Finding the strain along [111] under uniaxial stress that gives GeSn (zinc blende) the mean nearest-neighbour distance I want

The aim is to locate the strain along [111] under uniaxial stress for which the mean nearest-neighbour distance of GeSn (zinc blende) comes to 2.675 Å within 0.001 Å, using PBE in GPAW. We can run the calculation at -1, -0.5, 0, +0.5 and +1 % and at no other setting.

Starting at 0 %, the calculation yields 2.687 Å. At this point the result is too high. We know that stretching a crystal usually moves its atoms apart, so the search moves to -0.5 %, and that run gives 2.681 Å. A linear estimate from the last two results points to roughly -1.00 %. Running at -1 %, the nearest setting to that, gives 2.675 Å. The result is within the tolerance, which ends the search after three runs.